# A target minimum direct gap among crystals of space group R3m that contain phosphorus

Among 10 crystals of space group R3m that contain phosphorus, one with a minimum direct gap within 0.100 eV of 0.537 eV is sought. Calculations with PBE in SIESTA 5.4.2 are run for one candidate at a time. Before these calculations, the crystal structures had been relaxed with PBEsol.

Already available for all candidates is the mean atomic mass, given in this table.

| candidate | mean atomic mass (u) |
|---|---|
| Ca3AsPO8 | 27 |
| AlIn4As2P3 | 73 |
| Ca3BiPO8 | 38 |
| Ca3SbPO8 | 31 |
| BaSrPI | 96 |
| GaIn6P7 | 70 |
| Ga4InAs2P3 | 64 |
| In5As2P3 | 82 |
| Al2In3P5 | 55 |
| Al4GaSb4P | 70 |

The choice of candidates follows a pattern seen in earlier results for crystals of space group R3m that contain phosphorus: a higher mean atomic mass mostly comes with a smaller minimum direct gap.

A first calculation for Ca3SbPO8 yields a minimum direct gap of 3.160 eV.

Since the value is above the target, a candidate with a higher mean atomic mass is chosen: GaIn6P7, at 70 u. Its result is 0.645 eV.

A linear estimate from the last two results gives a mean atomic mass of about 72 u. With 73 u, AlIn4As2P3 is the closest of the remaining crystals, and it yields 0.561 eV.

This is the crystal that was looked for, so the search ends here.